## Screening crystals that contain strontium for a specified formation energy

The question is which of 11 crystals that contain strontium reaches a formation energy of -3.572 eV/atom to within 0.080 eV/atom. Candidates are calculated one after another with r2SCAN+rVV10 in VASP. Already available for all candidates is the mean atomic mass, tabulated below.

<table>
<tr><th>candidate</th><th>mean atomic mass (u)</th></tr>
<tr><td>SrHfO3 (P4/mbm)</td><td>62.8</td></tr>
<tr><td>SrZr2PbO6 (P4/mmm)</td><td>57.3</td></tr>
<tr><td>BaSrZr2O6 (P4/mmm)</td><td>50.3</td></tr>
<tr><td>Sr3PbO4 (I4mm)</td><td>66.8</td></tr>
<tr><td>Ba2SrCaTi4O12 (I4mm)</td><td>39.3</td></tr>
<tr><td>SrPb3O4 (I4mm)</td><td>96.7</td></tr>
<tr><td>SrSnO3 (P6_3mc)</td><td>50.9</td></tr>
<tr><td>SrMgTe2 (P4/mmm)</td><td>91.8</td></tr>
<tr><td>BaSrTi2O6 (P4mm)</td><td>41.7</td></tr>
<tr><td>Sr2ZnWO6 (Fm-3m)</td><td>52.0</td></tr>
<tr><td>SrSnBr2O2 (P4mm)</td><td>66.4</td></tr>
</table>

Earlier results for crystals that contain strontium show that those with a higher mean atomic mass mostly have a higher formation energy. This guides the choice of candidates. First to be calculated is SrSnBr2O2, with -1.917 eV/atom. Since the value lies above the target, Ba2SrCaTi4O12 is chosen for its lower mean atomic mass of 39.3 u. Its result is -3.528 eV/atom. This is the crystal that was sought, and the search ends.